## Finding the strain along [1-100] under uniaxial stress at which GaAlP2 (P3m1) reaches a set minimum direct gap

Question: at which strain along [1-100] under uniaxial stress does the minimum direct gap of GaAlP2 (P3m1) reach 1.445 eV, within 0.010 eV? I answer it with PBEsol calculations in Quantum ESPRESSO. I can only run the calculations at -1, 0, +1 and +2 %.

The first setting I try is 0 %. Result: 1.536 eV. Too high. With a single run I cannot tell the direction, so I make a second run at +2 %, which gives 1.337 eV. A straight line through the last two runs reaches the target at about +0.9 %. The nearest available setting is +1 %, which gives 1.441 eV. Close enough to 1.445 eV. I stop the search after three runs.

Below is each run from the steps above, kept in the order I carried them out.

```json
[
  {"strain (%)": 0, "minimum direct gap (eV)": 1.536},
  {"strain (%)": 2, "minimum direct gap (eV)": 1.337},
  {"strain (%)": 1, "minimum direct gap (eV)": 1.441}
]
```